Suppose we need CsPbCl3 (cubic perovskite) with a pressure of 1.4 GPa, within 0.1 GPa. Which isotropic strain achieves this? Calculations with PBE in the unnamed plane-wave code will tell. Calculations are available only at the following settings: -3, -1.8, -1.2 and −0.6 %.

Starting at −0.6 %, the calculation yields 0.4 GPa. The value so far is too low. Because compressing the lattice raises the pressure, the next setting should lie on the side this indicates, so we try −1.2 %. It gives 0.9 GPa. The linear estimate from the last two runs is about −1.80 %. Taking the nearest setting, −1.8 %, we find 1.4 GPa. Since this result is within the tolerance of the target, no further run is needed.